The band gap of crystals that contain scandium and a search for a set value

Among 8 crystals that contain scandium, we search for a band gap of 0.446 eV, with a tolerance of 0.100 eV. The band gap is calculated for one candidate after another, with r2SCAN in GPAW.

For each candidate, the mean nearest-neighbour distance is already known from earlier calculations. The table shows these values.

| candidate | structure | mean nearest-neighbour distance (Å) |
|---|---|---|
| ScTaO4 | Cmc2_1 | 1.95 |
| Ba2ScNbS6 | Fm-3m | 2.65 |
| ScAlN2 | P-6m2 | 2.03 |
| ScCu2 | I4/mmm | 2.66 |
| Ba2ScNbO6 | Fm-3m | 2.19 |
| ScTaZnPt | P4mm | 2.79 |
| YSc4N5 | Immm | 2.25 |
| ScAgS2 | P3m1 | 2.51 |

For crystals that contain scandium, earlier results show that the mean nearest-neighbour distance and the band gap mostly move in opposite ways. So a larger mean nearest-neighbour distance points to a smaller band gap. I chose candidates with this in mind.

First we calculate ScAlN2. It gives 2.247 eV. That value is too high. We move to a larger mean nearest-neighbour distance and take YSc4N5, whose mean nearest-neighbour distance is 2.25 Å. The result is 0.380 eV. It meets the target within the tolerance. The search needed two runs to find this crystal.